### Locating a desired formation energy among crystals that contain hafnium

This section looks among 16 crystals that contain hafnium for one whose formation energy lies within 0.10 eV/atom of -0.64 eV/atom. Each candidate was calculated in turn with r2SCAN in the unnamed code.

The search draws on the known mean atomic mass of each candidate, given in this table.

| candidate | structure | mean atomic mass (u) |
|---|---|---|
| Zr3Hf4IrSi8 | Pm | 87.78 |
| HfSi7C8 | Pm | 29.45 |
| HfTiTe2 | P-62m | 120.39 |
| HfTaV2Ge2 | P4mm | 101.10 |
| HfNb2C3 | P-3m1 | 66.72 |
| La2ZrHfO7 | Imma | 59.96 |
| HfTiO4 | Cmmm | 48.39 |
| HfPtGe2 | Pmn2_1 | 129.71 |
| ZrHfO4 | Pc | 55.62 |
| ScHf3N4 | Pm-3m | 79.56 |
| Hf3GeO8 | P4/mmm | 61.34 |
| Hf2Zn | I4/mmm | 140.79 |
| HfSi2SnO8 | I-4m2 | 40.11 |
| Hf3Ru2 | P6_3/m | 147.52 |
| HfTaNbRu3 | P4mm | 125.93 |
| Li2HfWO6 | P4/m | 47.22 |

For crystals that contain hafnium, earlier results indicate that the formation energy is mostly higher where the mean atomic mass is higher. I chose the candidates accordingly.

I began with HfPtGe2, which gave -0.52 eV/atom.

With the result too high, a lower mean atomic mass was called for, and HfTaNbRu3 (125.93 u) came next, giving -0.47 eV/atom.

Against expectation, HfTaNbRu3 moved the value away from the target, and the mean atomic mass is therefore not the whole story. To bring the value down, I chose HfTiTe2, whose mean atomic mass is lower at 120.39 u. Its result was -0.73 eV/atom.

This crystal is the one that was sought, and the search ended after three runs.